**Setting the change in volume per atom of ReB2 (P6_3/mmc) by variation of pressure**

Using PBE in Quantum ESPRESSO, runs on ReB2 (P6_3/mmc) are made at several values of pressure until the change in volume per atom comes to -3.3 %, within 0.2 %. Only the settings 4, 8, 12 and 16 GPa were available for the calculations.

Starting at 16 GPa, the calculation yielded -4.3 %. Since the first run already sat at the end of the range and fell short of the target, the only settings left to test are on the opposite side. Setting 8 GPa was taken next and gave -2.3 %. A linear estimate from the last two results places the target near 12.0 GPa. The run at 12 GPa, the closest setting available, gave -3.3 %. The result agrees with the target of -3.3 % within the tolerance, so no further runs are needed. The search took three runs.